At which biaxial strain in the (001) plane does the volume per atom of NiCuRh (I4mm) come to 12.557 Å³, within 0.008 Å³? I used PBE calculations in VASP to find out. I can only run the calculation at the following settings: -1, 0, +1 and +2 %.

I started at +2 %, which gives 12.611 Å³. So far the value is too high. Since stretching a crystal usually gives it more volume, I moved to 0 %, which gives 12.502 Å³. A straight line through the last two runs reaches the target at about +1.0 %. The nearest setting available is +1 %, which gives 12.559 Å³. With this result the search is finished, after three runs in total.

The table below lists all runs described above, in the order in which I made them.

```
strain (%)  volume per atom (Å³)
2                         12.611
0                         12.502
1                         12.559
```